# The pressure that gives Sc (hcp) a chosen entropy at 298 K

For Sc (hcp), the entropy at 298 K depends on pressure. The aim is a value of 33.29 J/(K·mol of atoms), within 0.09 J/(K·mol of atoms). The calculations are done with PBEsol in VASP 6.6.1. The settings at which a calculation may be performed are restricted to 0, 2, 4 and 6 GPa.

Start at 0 GPa. The result is 34.01 J/(K·mol of atoms).

The first run used a setting at one end of the range. Its result was too high. Only settings on one side remain. The next run uses 4 GPa. It gives 32.76 J/(K·mol of atoms).

A linear estimate puts the target near 2.3 GPa. The nearest setting available is 2 GPa. There the result is 33.32 J/(K·mol of atoms).

This is within the tolerance. The search ends here.